We search 14 crystals of space group Im-3 for a lattice parameter a of 7.609 Å, within 0.030 Å. One candidate is calculated at a time, with PBE+U in VASP.

The mean atomic mass is already known for each candidate:

```
candidate    mean atomic mass (u)
CaCo3Sn4O12                  44.2
NaMn3Co4O12                  30.8
CaCr4Cu3O12                  31.5
CaV3Rh4O12                   39.8
Gd12Fe6Sn                   123.2
Mn3AgRu4O12                  43.4
EuOs4P12                     75.6
CaMn3Ni4O12                  31.6
KCr4Ni3O12                   30.8
YCr4Ni3O12                   33.2
Cr3Sn4PbO12                  51.5
Cr7AgO12                     33.2
EuRu4P12                     54.6
CaCo3Ir4O12                  58.9
```

For crystals of space group Im-3, earlier results link the two properties. Those with a higher mean atomic mass mostly have a larger lattice parameter a. The next candidate is chosen on this basis.

The first candidate is CaCo3Sn4O12. Its lattice parameter a comes out as 7.809 Å. The result is above the target. Next is CaV3Rh4O12, whose mean atomic mass is lower, at 39.8 u. It gives 7.598 Å. This is the crystal the search looked for.